**Search over biaxial strain in the (11-20) plane for a given Fermi velocity of MoN (NiAs type)**

For MoN (NiAs type), the biaxial strain in the (11-20) plane is varied until the Fermi velocity is within 0.02 ×10⁵ m/s of 7.08 ×10⁵ m/s. The runs use PBEsol in VASP 6.6.1. The available settings are limited to -1.6, -0.8, 0, +0.8 and +1.6 %.

At 0 %, the first calculation gives 7.00 ×10⁵ m/s.
Too low so far. To find out which way to go, a second run is made at +0.8 %, with the result 6.88 ×10⁵ m/s.
Fitting a straight line to the last two results puts the target near -0.53 %. The run is made at -0.8 %, the nearest available setting, giving 7.07 ×10⁵ m/s.
This is within the tolerance, and the search ends here.